Candidates: 12 films that contain magnesium. Target electron affinity 4.1 eV ± 0.1 eV. One calculation per candidate, PBE, Quantum ESPRESSO.

From earlier calculations, band gap is already available for each candidate:

| candidate | crystal structure | film | band gap (eV) |
|---|---|---|---|
| SrMgS2(001) | – | 12 Å, Mg at the surface | 1.764 |
| Sr2MgWO6(100) | I4/m | 5.6 Å | 2.740 |
| MgCd4Se5(11-20) | R3m | 6.5 Å | 1.620 |
| MgTi2O5(001) | Cmcm | 10.1 Å | 2.227 |
| MgGaInO4(11-20) | R3m | 6.8 Å | 1.695 |
| MgTiO3(0001) | – | 9 Å, Ti at the surface | 2.236 |
| MgHgS2(11-20) | R3m | 4.1 Å | 2.481 |
| MgSiAs2(010) | Pna2_1 | 8.4 Å | 1.304 |
| MgSb2O6(100) | P4_2/mnm | 4.7 Å | 1.696 |
| MgCO3(110) | Pnma | 7.0 Å | 3.792 |
| Mg2CdHgTe4(010) | Cm | 4.7 Å | 2.064 |
| MgZnO2(010) | C2/m | 4.6 Å | 0.187 |

Among films that contain magnesium, those with a larger band gap have mostly had a smaller electron affinity in earlier results, so the search uses band gap as a guide. First candidate: MgZnO2(010). Electron affinity: 4.3 eV. Above target. The next candidate, MgSiAs2(010), has a larger band gap of 1.304 eV and returns 4.0 eV. This is the crystal sought. Search closed.